For Ge (P4_32_12), the minimum direct gap should reach 2.13 eV, give or take 0.04 eV. The setting varied is the thickness of a hydrogen-capped film with (001) faces, and each run uses HSE06 in VASP 6.6.1. Before these calculations, all structures had been relaxed with PBE. Runs are available only at the following settings: 5.4, 7.2, 9 and 10.7 Å.

The first run, at 9 Å, gives 1.94 eV. Too low so far. To find out which way to move, a second run is done at 5.4 Å, with a result of 2.62 eV.

The target lies between the results at 5.4 Å and 9 Å, so the next run is at 7.2 Å, between the two. It gives 2.11 eV. That is within the tolerance of the target, so the search ends after three runs in total.